Among 12 crystals of space group P3m1 that contain sulfur, I looked for one with an elastic constant C11 of 85.4 GPa, within 2.0 GPa. I calculated the elastic constant C11 with PET-OMat-S in UPET, one candidate at a time.

Here are the candidates with their formation energy, as found in earlier calculations:

| candidate | formation energy (eV/atom) |
|---|---|
| MgCd2Se2S | −0.74 |
| Zn2BeSe2S | −0.72 |
| ZnCd2HgS4 | −0.53 |
| Zn4Se3S | −0.73 |
| Hg4Se3S | −0.17 |
| Cd2HgTe2S | −0.38 |
| Hg8Te3Se4S | −0.15 |
| Cd4Se3S | −0.63 |
| Mg5HgS6 | −1.20 |
| Mn2TeS | −0.26 |
| Mg2Cu4Te3S3 | −0.47 |
| Zn2HgSeS2 | −0.53 |

I chose candidates using a trend from earlier results for crystals of space group P3m1 that contain sulfur. Within this group, a higher formation energy is mostly accompanied by a lower elastic constant C11.

The search began with Cd4Se3S, which gave an elastic constant C11 of 68.3 GPa. To bring the value up, I turned to a crystal with a lower formation energy. That was MgCd2Se2S, at −0.74 eV/atom, which gave 108.5 GPa. A linear estimate from the last two results points to a formation energy of about −0.68 eV/atom. Among those left, Zn2BeSe2S with −0.72 eV/atom comes closest, and its result was 105.8 GPa. After three runs, I stopped the search without a match. Judging from the results so far and the rule that guided the search, the wanted crystal should have a formation energy between −0.72 eV/atom and −0.63 eV/atom, but none of the untried candidates lies in that range. The closest result was that of Cd4Se3S, at 68.3 GPa.